Which of 15 crystals that contain selenium has a Young's modulus of 58 GPa, within 4 GPa? The Young's modulus is calculated with PET-OMAD-S+D3(BJ) in UPET 0.3.1, one candidate at a time.

Below is the volume per atom for each candidate, as found in earlier calculations.

| candidate | volume per atom (Å³) |
|---|---|
| W2Mo2TeSe6S (P3m1) | 18.922 |
| Al4Se3S (P3m1) | 22.526 |
| ZnCd3Te2Se2 (Pm) | 28.517 |
| WMoTe2SeS (Pmn2_1) | 20.258 |
| SrSe (rock salt) | 28.530 |
| Sb4Te3Se3 (C2/m) | 27.223 |
| ZnCd3Se4 (P2_1) | 25.718 |
| ZrHfSi2Se2 (Imma) | 17.114 |
| CdSe (wurtzite) | 27.264 |
| Mg2SeS (P-4m2) | 23.517 |
| ZnCd3TeSe2S (Pm) | 26.245 |
| Zn5TeSeS3 (Imm2) | 20.786 |
| NaTaSeS (P-6m2) | 17.727 |
| Ga2Cu2SeS3 (C2) | 18.431 |
| W3MoSe2S6 (Cm) | 17.033 |

Among crystals that contain selenium, a larger volume per atom has mostly gone with a lower Young's modulus in earlier results. The choice follows this trend. Starting with ZnCd3TeSe2S gives 43 GPa. Since the value is too low, ZnCd3Se4 is tried next for its smaller volume per atom of 25.718 Å³. It gives 44 GPa. The last result is too low. A smaller volume per atom points to Al4Se3S (22.526 Å³), which gives 57 GPa. The result lies within the tolerance, so this is the crystal being sought.